For Sr2HgSn (I4/mmm), the share of Sr replaced by Ca is to be found at which the density equals 5.697 g/cm³ within 0.010 g/cm³. Runs are made with BLYP in SIESTA 5.4.2. Calculations are available only at the settings 0, 25, 50, 75 and 100 %.

The initial run is carried out at 100 % and gives 5.583 g/cm³. At the outermost setting used in the first run, the value came out too low, which leaves only the settings on one side. Of these, 50 % is taken next and gives 5.717 g/cm³. The results at 50 % and 100 % bracket the target. The next run, at 75 %, yields 5.662 g/cm³. The search ends without a suitable setting. The neighbouring settings 50 % and 75 % give results on either side of the target, 5.697 g/cm³, and both lie outside the tolerance. The nearest result, 5.717 g/cm³, belongs to 50 %. Linear interpolation places the target at about 59 %.